### GeC (P3m1): finding the biaxial strain in the (0001) plane that gives the wanted density

The density of GeC (P3m1) should come to 6.231 g/cm³ (tolerance 0.030 g/cm³). The biaxial strain in the (0001) plane is varied, and each setting is calculated with r2SCAN in the unnamed code. We can set up runs at -4.5, -3, -1.5 and 0 % and at no other setting.

Run 1, at 0 %, yields 5.902 g/cm³. Current value too low. As stretching a crystal usually lowers its density, -1.5 % is the setting to try now. It gives 6.062 g/cm³.

A straight line through the last two runs reaches the target at about -3.1 %. The nearest available setting is -3 %, which gives 6.229 g/cm³. That is within the tolerance of the target, so the search stops here.